## Choice of share of Te replaced by S for a target mean nearest-neighbour distance in KLiTe (P4/nmm)

I ask at which share of Te replaced by S the mean nearest-neighbour distance of KLiTe (P4/nmm) reaches 2.8129 Å, within 0.0200 Å, and answer it with PET-OMAD-S calculations in UPET. Only the settings 0, 25, 50, 75 and 100 % are open to calculation.

The run at 0 % comes first and gives 3.0559 Å. I began at an extreme setting, and the value came out too high. That leaves the settings on a single side, and of these I take 50 % next. The result is 2.8194 Å. This is within the tolerance, so I stop here.